At which biaxial strain in the (100) plane does the band gap of PtSnSe4 (P2/m) reach 0.446 eV, within 0.010 eV? Calculations with r2SCAN+D3(BJ) in GPAW 26.7.0 are used to answer this question. Calculations are available only at the following settings: -0.5, 0, +0.5 and +1 %.

Starting at 0 % gives a value of 0.483 eV.

The result is too high. To learn which way the value moves, a second calculation is made at +0.5 %, which returns 0.420 eV.

The search ended without a match. The target of 0.446 eV falls between the results for the adjacent settings 0 % and +0.5 %, but both miss it by more than the tolerance allows. The nearest result came from +0.5 %, with 0.420 eV. Interpolating linearly between the two suggests the target would be reached at about +0.29 %.